The question is at which biaxial strain in the (001) plane the volume per atom of MgZnO2 (Cmmm) comes to 12.909 Å³, within 0.020 Å³. It is settled by PBE calculations run in the unnamed code. Calculations are available at -1.6, -0.8, 0, +0.8 and +1.6 % and at no other settings.

At 0 % the result is 12.803 Å³. Next run: +0.8 %, chosen because the value is too low and stretching a crystal usually gives it more volume. It gives 12.915 Å³. This is within the tolerance, so the search ends. An interpolation between runs puts exactly 12.909 Å³ at about +0.757 %.